This search targets a lattice parameter c of 10.647 Å, within 0.040 Å, for SnS2 (I-42d). The variable is the share of S replaced by Se, and PBEsol calculations in VASP supply each value. We restrict the runs to 0, 25, 62.5, 87.5 and 100 %, and no intermediate settings are computed.

At 0 %, the first calculation yields 10.045 Å. Because the opening run already sits at the end of the range and falls short of the target, the search can only continue in one direction. The next run uses 25 % and yields 10.182 Å. The last step helps but does not reach the target. Moving on to 62.5 % yields 10.439 Å. The two most recent runs define a straight line that meets the target at about 93 %. The run at 87.5 %, the nearest available setting, gives 10.649 Å. With this result inside the tolerance, the search concludes.